# Finding the biaxial strain in the (0001) plane that gives NbAlN2 (P-3m1) the right minimum optical phonon frequency

Calculations with PBE in the unnamed code are used to track down the biaxial strain in the (0001) plane at which the minimum optical phonon frequency of NbAlN2 (P-3m1) comes to 194.2 cm⁻¹, allowing a margin of 2.0 cm⁻¹. Runs are available at -2.4, -1.2, 0, +1.2 and +2.4 % and at no other settings.

To begin with, a run at 0 % gives 206.7 cm⁻¹. The result lies above the target. To find out which way to go, a second run is made at +2.4 %, and it gives 181.0 cm⁻¹. A linear estimate from the last two runs points to roughly +1.2 %, so the next run uses the nearest available setting, +1.2 %, and yields 194.5 cm⁻¹. This is within the tolerance of the target value, so no further runs are needed.